This search asks which share of Ge replaced by Si gives Ge3N4 (P6_3/m) a bulk modulus of 192.3 GPa, within 3.0 GPa. The calculations are done with PBE in the unnamed plane-wave code. Runs can be done at 0, 33.3, 66.7, 83.3 and 100 %, but not at any setting in between or beyond.

The search begins at 83.3 %, with a result of 223.0 GPa.

The value is above the target, but one run alone cannot tell us which way to move. A second run at 33.3 % gives 193.3 GPa.

This result is close enough, so no further runs are needed.